We look for the biaxial strain in the (001) plane that brings the strain normal to the plane of FeNi6Pt (Fm-3m) to 1.5 %. A deviation of 0.2 % is allowed. The method is PET-OMat-S, in UPET 0.3.1. The choice of setting is limited to -1.5, -0.75, +0.75 and +1.5 %.

At +0.75 %, the first run gives -0.9 %.

The value so far is too low. We know that a crystal that is stretched in a plane usually gets thinner across it. So the next setting is -1.5 %. It gives 1.6 %. The value lies within the tolerance, so we stop.